The task was to find a crystal with a minimum direct gap of 1.011 eV, within 0.100 eV, among 10 crystals of two elements. Calculations used r2SCAN in VASP 6.6.1, one crystal after another. The table shows the volume per atom of the candidates, as found in earlier calculations.

```
candidate  structure  volume per atom (Å³)
GaN        NiAs type                 9.630
Si2Ge           Imma                20.913
Si3Sn2          C2/m                25.323
CuCl        wurtzite                19.235
LiF        CsCl type                 7.859
ZnO              R3m                11.885
AgI             Cmcm                29.015
SiGe5          I-4m2                22.319
Si5Ge3          P3m1                20.980
La2O3           Pbcn                17.191
```

Earlier results for crystals of two elements showed a pattern. Those with a larger volume per atom mostly had a smaller minimum direct gap. This guided the choice.

We started with La2O3. It gave 4.455 eV. Too high. The next candidate needed a larger volume per atom. Si3Sn2 had 25.323 Å³ and gave 0.484 eV. Fitting a straight line to the last two results gave a volume per atom of about 24.244 Å³. The next run was on SiGe5, with 22.319 Å³. The value was 0.739 eV. The linear estimate gave a volume per atom of about 19.115 Å³. CuCl, at 19.235 Å³, was the nearest candidate left. Its result was 0.997 eV. The crystal matched the target. We stopped here.